For HfBrN (Pmmn), the pressure is sought at which the volume per atom equals 18.58 Å³ to within 0.10 Å³. The runs were made in CP2K with optB88-vdW. For this question, results can be obtained at 0, 2, 4, 6 and 8 GPa only.

A first run was made at 4 GPa, giving 19.48 Å³.

With the value so far being too high, the search is moved towards 8 GPa, because pressure lowers the volume per atom. This run gives 18.53 Å³. As the target is reached within the tolerance, the search is stopped. Two runs were made in all.